Here we search for the share of S replaced by Se that brings the volume per atom of LiSbS2 (P2_1/m) to 23.6 Å³ within 0.2 Å³, using PW91 in SIESTA 5.4.2. Our choice is restricted to 0, 25, 50, 75 and 100 %, because these are the only settings at which a run can be done.

We start at 75 % and obtain 24.2 Å³. We are above the target and need a second point to find the direction. At 25 % the result is 22.9 Å³. Fitting a straight line through the last two results gives about 52 %. The next run is at 50 %, as close as we can get, and it gives 23.6 Å³. This is close enough to 23.6 Å³, so the search is complete after three runs.